## Screening crystals that contain indium by their band gap

The task is to pick, from 9 crystals that contain indium, one with a band gap of 1.5 eV, allowing 0.1 eV either way. The band gap of each candidate is calculated with HSEsol in the unnamed plane-wave code, one at a time. The structures themselves come from an earlier relaxation with PBEsol, not from the method used for the properties. For each candidate we already know the mean atomic mass, as the following table shows.

| candidate | mean atomic mass (u) |
|---|---|
| Sc2AlIn2N5 (Cm) | 41.7 |
| Al2GaIn3N6 (P31m) | 46.0 |
| Ba2NbInO6 (P4/mmm) | 57.8 |
| Al2In3As5 (Imm2) | 77.3 |
| Y2Sc2GaIn2N7 (Imm2) | 47.5 |
| Sc2InN3 (P-3m1) | 41.1 |
| In2AsN (R3m) | 79.6 |
| Al3In2As5 (Imm2) | 68.5 |
| Lu4AlGaIn4N10 (Pm) | 69.8 |

To choose among the candidates, we relied on a trend seen in earlier results for crystals that contain indium: a higher mean atomic mass mostly goes with a smaller band gap.

First we calculate Sc2AlIn2N5, which gives 3.0 eV.

We need to bring the value down, so the next crystal should have a higher mean atomic mass. We pick Al3In2As5 (68.5 u) and get 1.5 eV.

So this is the crystal that was sought, and the search ends at this point.